## Finding the biaxial strain in the (11-20) plane that gives ZnS (wurtzite) a chosen minimum optical phonon frequency

The biaxial strain in the (11-20) plane is varied for ZnS (wurtzite). The aim is a minimum optical phonon frequency of 68.96 cm⁻¹, with a tolerance of 0.50 cm⁻¹. GPAW computes each run with PBEsol. We can run the calculation at -3, -1.5, 0, +1.5 and +3 %, and at no other setting.

We start at -3 %. The result is 62.08 cm⁻¹.

An extreme setting was tried first. The value there is too low. Only one direction is left open. Setting 0 % is run next. It yields 68.77 cm⁻¹. The target of 68.96 cm⁻¹ is met within the tolerance. The search stops here.